The question was which of 14 crystals of space group I4/mmm would give a Fermi velocity of 6.9 ×10⁵ m/s, with a tolerance of 0.3 ×10⁵ m/s. Candidates were calculated one after the other with rev-vdW-DF2 in VASP 6.6.1.

Before the search began, we collected the volume per atom of each candidate from earlier calculations, as shown in the table.

| candidate | volume per atom (Å³) |
|---|---|
| PdSn2 | 21.971 |
| Ti2Pd | 15.812 |
| TaAl2Ni | 14.675 |
| SiGe2 | 18.577 |
| TaNiSi2 | 13.552 |
| Pt2Sn | 19.453 |
| WP2 | 13.778 |
| Cl | 22.489 |
| Al3W | 15.099 |
| Pt2Si | 15.633 |
| Al3Mo | 15.049 |
| InSe | 25.187 |
| Pt2Ge | 16.928 |
| Cu2AgPt | 13.974 |

The choice of the next candidate followed earlier results for crystals of space group I4/mmm, in which a larger volume per atom was mostly accompanied by a higher Fermi velocity.

We started with SiGe2, which gave 11.0 ×10⁵ m/s. With the result too high, we chose Cu2AgPt, whose volume per atom of 13.974 Å³ was smaller. Its calculation gave 8.7 ×10⁵ m/s. The result was above the target, and we moved to a smaller volume per atom with TaNiSi2 (13.552 Å³), which gave 2.9 ×10⁵ m/s. Because the last result was too low, WP2, with a larger volume per atom of 13.778 Å³, was calculated next and gave 6.7 ×10⁵ m/s. This was the crystal we had been looking for, and the search ended there.